Using PBE0@PBE in GPAW, I searched for the thickness of a film with (11-20) faces at which the calculated band gap of ZnCdTe2 (P3m1) equals 2.991 eV to within 0.030 eV. The structures used here had been relaxed with r2SCAN in advance. Calculations can be carried out only at the following settings: 6.6, 8.8, 11 and 13.3 Å.

I started the search at 13.3 Å, which gave 2.856 eV. My first run, at an end of the range of settings, fell short of the target. With every remaining setting on one side of it, I continued with 8.8 Å and obtained 3.201 eV. Because the target lies between what I obtained at 8.8 Å and at 13.3 Å, the intermediate setting 11 Å came next, giving 2.993 eV. This is close enough to 2.991 eV to fall within the tolerance, so no further runs were needed.